For AlGaSbAs (R3m), we look for the strain along [0001] under uniaxial stress that brings the uniaxial stress to -1.67 GPa, to within 0.20 GPa, using LDA calculations in Quantum ESPRESSO 7.5. Runs can be done only at -2, -1, +1 and +2 %, and at no other settings.

First up is +1 %, giving 1.19 GPa. The current value is too high. It is known that more stretching needs more tensile stress, so -2 % is the sensible next setting. It gives -2.28 GPa.

The target lies between the results at -2 % and +1 %, so the next run is at -1 %, between the two. It gives -1.13 GPa. The search ends without a match. The target of -1.67 GPa falls between the results for the neighbouring settings -2 % and -1 %, and both miss the tolerance. -1 % comes closest with -1.13 GPa. Interpolating linearly puts the target at roughly -1.5 %.